**Searching crystals that contain lithium for a wanted minimum direct gap**

In this exercise, the minimum direct gap of 11 crystals that contain lithium is calculated one at a time with SCAN in VASP until one comes within 0.1 eV of 2.6 eV. The crystal structures were relaxed beforehand with PBEsol, a different method from the one used for these values.

For every candidate, the mean atomic mass is already available:

| candidate | mean atomic mass (u) |
|---|---|
| Li8ZrO6 (R-3) | 16.18 |
| Li2TaNbO6 (R3) | 38.37 |
| LiHf2BiO6 (I-42m) | 66.89 |
| LiBiTeSe (Pmn2_1) | 105.62 |
| Li4TeO5 (P-1) | 23.54 |
| Li2NbSbO6 (P4/mmm) | 32.45 |
| Li8SnO6 (R-3) | 18.01 |
| LiZnSb (P6_3mc) | 64.69 |
| Li4ScNbN4 (P2/m) | 22.16 |
| KLiAgI3 (Pmm2) | 89.10 |
| Li2AgF3 (P-3m1) | 29.79 |

The choice is guided by earlier results for crystals that contain lithium, where a smaller minimum direct gap is mostly found together with a higher mean atomic mass.

Starting with Li2AgF3, the result is 2.8 eV. With the value above the target, Li2NbSbO6 is chosen for its higher mean atomic mass of 32.45 u. It yields 2.6 eV. Since the result lies within the tolerance, the search is over and this crystal is the one sought.